Si3N4 (P6_3/m): adjusting pressure to reach a chosen volume per atom

Goal: find the pressure at which the volume per atom of Si3N4 (P6_3/m) reaches 10.27 Å³, within 0.02 Å³. We run MACE-MPA-0 calculations in MACE 0.3.16. We can run the calculations only at 0, 2.5, 5 and 7.5 GPa.

First run at 0 GPa: 10.58 Å³. We know that pressure lowers the volume per atom. With the value too high, the next setting is 5 GPa, and it returns 10.37 Å³. We fit a straight line to the last two runs, which hits the target near 7.4 GPa. The run at 7.5 GPa, closest to that, gives 10.28 Å³. That is within the tolerance. The search takes three runs in total.